Task: among 12 silver-doped crystals, find one with a change in volume per atom of 1.2 % ± 0.2 %. Each candidate is calculated separately with SevenNet-l3i5 in SevenNet 0.13.0.

For every candidate, the distance to the site's neighbours is already available from previous calculations and is listed below.

| candidate | crystal structure | defect | mean distance to neighbours (Å) |
|---|---|---|---|
| Mg | hcp | Ag-doped, cell of 36 atoms | 3.12 |
| Bi | R-3m | Ag-doped, cell of 32 atoms | 3.16 |
| GaAs | wurtzite | Ag-doped, cell of 36 atoms | 2.56 |
| AuSb2 | Pa-3 | Ag-doped, cell of 24 atoms | 2.85 |
| Al2Ru | I4/mmm | Ag-doped, −0.5% biaxial strain in the (001) plane, cell of 27 atoms | 2.83 |
| Mg3Zn5O8 | P3m1 | Ag-doped, cell of 48 atoms | 2.30 |
| Hg5Te3Se2 | R3m | Ag-doped, cell of 30 atoms | 2.80 |
| MgCu2 | cubic Laves | Ag-doped, cell of 24 atoms | 2.59 |
| YPtBi | half-Heusler | Ag-doped, cell of 24 atoms | 2.99 |
| Ca2Sn | Pnma | Ag-doped, cell of 24 atoms | 3.13 |
| NiCu | P4/mmm | Ag-doped, cell of 32 atoms | 2.61 |
| Si3GeO8 | Cmmm | Ag-doped, cell of 24 atoms | 2.04 |

In earlier results for silver-doped crystals, distances to the site's neighbours and changes in volume per atom mostly move in opposite directions: a larger distance to the site's neighbours, a smaller change in volume per atom. The selection follows this trend.

The calculation for Ag-doped YPtBi, the first candidate, yields 0.6 %.

The value falls short of the target, so the next candidate has a smaller distance to the site's neighbours. Ag-doped AuSb2, at 2.85 Å, gives 0.2 %.

The result for Ag-doped AuSb2 moved away from the target, against the rule of thumb, so the distance to the site's neighbours is not all that matters. Since that is too low, Ag-doped Hg5Te3Se2, with a smaller distance to the site's neighbours of 2.80 Å, is next. Result: -0.8 %.

Against the rule of thumb, the value for Ag-doped Hg5Te3Se2 is further from the target. The distance to the site's neighbours is clearly not the whole story. Since that is too low, Ag-doped GaAs, with a smaller distance to the site's neighbours of 2.56 Å, is next. Result: 0.6 %.

Below the target. Next is Ag-doped Mg3Zn5O8, whose distance to the site's neighbours is smaller at 2.30 Å, with a result of 1.3 %.

The crystal fits the target 1.2 %. The search is finished.